# Search over biaxial strain in the (001) plane for a target density in SiGeO4 (P-42_1m)

For SiGeO4 (P-42_1m), the biaxial strain in the (001) plane was sought at which the density equals 5.07 g/cm³ to within 0.01 g/cm³, using LAMMPS with rigid-ion Morse. The runs are restricted to the settings -1, 0, +1 and +2 %.

At 0 %, the first calculation yielded 5.13 g/cm³. It is known that stretching a crystal usually lowers its density. Because the current value is too high, +2 % was chosen next, and it yielded 5.00 g/cm³.

A linear estimate from the last two results places the target near +0.9 %. The closest available setting is +1 %, which gave 5.07 g/cm³. The target is thus reached at +1 %, with 5.07 g/cm³, after three runs.